Using MS2 in VASP 6.6.1, we calculate the minimum direct gap of 8 crystals of three elements one by one until a value of 4.0 eV, within 0.1 eV, turns up. The crystal structures had been relaxed with r2SCAN before these calculations.

The mean atomic mass of each candidate is already known and listed below:

| candidate | structure | mean atomic mass (u) |
|---|---|---|
| Si3Ge3N8 | P31c | 29.59 |
| GaCuSe2 | R-3m | 72.80 |
| GaAgO2 | P3m1 | 52.40 |
| GaCuS2 | R-3m | 49.35 |
| CuAgS | Cmcm | 67.83 |
| YAsO4 | I4_1/amd | 37.97 |
| Te6Br2O11 | Cmcm | 57.97 |
| Ba2SnO4 | I4/mmm | 65.34 |

Earlier results for crystals of three elements show that those with a higher mean atomic mass mostly have a smaller minimum direct gap. We use this to guide the choice.

First up is Te6Br2O11, which gives 2.8 eV. That's too low, so next is a crystal with a lower mean atomic mass: GaCuS2, at 49.35 u. It gives 1.5 eV. The rule of thumb fails for GaCuS2, whose result moved away from the target. The mean atomic mass alone does not settle it, so we keep going. Because the result is too low, Si3Ge3N8 is calculated next. Its mean atomic mass of 29.59 u is lower, and it yields 4.0 eV. The result is close enough to 4.0 eV, so we have found the crystal we were after.